**Matching a target band gap in TiPtSi (half-Heusler) through the biaxial strain in the (001) plane**

Using PW91 in GPAW, I searched for the biaxial strain in the (001) plane at which TiPtSi (half-Heusler) has a band gap of 0.779 eV, within 0.007 eV. As for the grid, it covers -2.4, -1.6, -0.8 and 0 % and nothing in between, since no other settings could be run.

Starting at 0 %, the result is 0.875 eV. With the first run at the end of the range already too high, the search could only move one way. Running -1.6 % gave 0.803 eV. Drawing a straight line through the last two points puts the target near -2.13 %. At -2.4 %, the closest setting available, the result is 0.766 eV. Neither -2.4 % nor -1.6 % gets within tolerance, although 0.779 eV lies between their results and no setting sits between them. Best of the two is -2.4 % with 0.766 eV. Linear interpolation suggests the target corresponds to about -2.12 %.